### Finding the pressure that sets the mean nearest-neighbour distance of CdPbS2 (P3m1)

Which pressure brings the mean nearest-neighbour distance of CdPbS2 (P3m1) to 2.612 Å? We accept results within 0.002 Å. Each run is done with ABINIT at the PBE level. Runs are only possible at 0, 0.5, 1, 1.5 and 2 GPa.

Run 1 is at 0 GPa and gives 2.641 Å.

So far the result is too high. From physics, pressure usually brings the atoms closer together. The next setting is chosen on the side this points to. 0.5 GPa gives 2.631 Å.

A straight line through the last two points hits the target near 1.45 GPa. Running at 1.5 GPa, the closest setting, gives 2.612 Å.

This value is close enough to the target of 2.612 Å. The search took three runs.